The search covers 14 crystals that contain lutetium and looks for a band gap of 2.9 eV ± 0.2 eV. Each candidate gets its own HSE06@PBE calculation in GPAW. The crystal structures come from an earlier relaxation with PBEsol.

For every candidate, the mean atomic mass is known in advance:

```json
[
  {"candidate": "LuSeF", "structure": "R-3m", "mean atomic mass (u)": 91.0},
  {"candidate": "LuAl2GaO6", "structure": "C2/m", "mean atomic mass (u)": 39.5},
  {"candidate": "LuYO3", "structure": "R-3c", "mean atomic mass (u)": 62.4},
  {"candidate": "CsLuCl4", "structure": "R-3m", "mean atomic mass (u)": 74.9},
  {"candidate": "Ba2LuSbO6", "structure": "Fm-3m", "mean atomic mass (u)": 66.7},
  {"candidate": "Lu3AlO6", "structure": "Pm", "mean atomic mass (u)": 64.8},
  {"candidate": "La2LuAlO6", "structure": "Pm", "mean atomic mass (u)": 57.6},
  {"candidate": "LaLuAl2O6", "structure": "Imm2", "mean atomic mass (u)": 46.4},
  {"candidate": "LaLuMgO4", "structure": "I4mm", "mean atomic mass (u)": 57.5},
  {"candidate": "LuTaO4", "structure": "Cmmm", "mean atomic mass (u)": 70.0},
  {"candidate": "LuPO4", "structure": "P6_422", "mean atomic mass (u)": 45.0},
  {"candidate": "Lu2MgS4", "structure": "spinel", "mean atomic mass (u)": 71.8},
  {"candidate": "LuBi2BrO4", "structure": "P4/mmm", "mean atomic mass (u)": 92.1},
  {"candidate": "RbLuSe2", "structure": "R-3m", "mean atomic mass (u)": 104.6}
]
```

Earlier results for crystals that contain lutetium show a trend: as the mean atomic mass grows, the band gap mostly falls. This trend steers the choice of the next candidate.

1. The first candidate is Lu3AlO6, with a band gap of 3.8 eV.
2. The result exceeds the target. We move to a higher mean atomic mass and pick CsLuCl4 (74.9 u), which gives 6.3 eV.
3. Against the rule of thumb, CsLuCl4 lands further from the target. The mean atomic mass is clearly not the only factor. Since the value is too high, we choose RbLuSe2, whose mean atomic mass is higher at 104.6 u. Its result is 2.8 eV.

This is the crystal sought. The search takes three runs in all.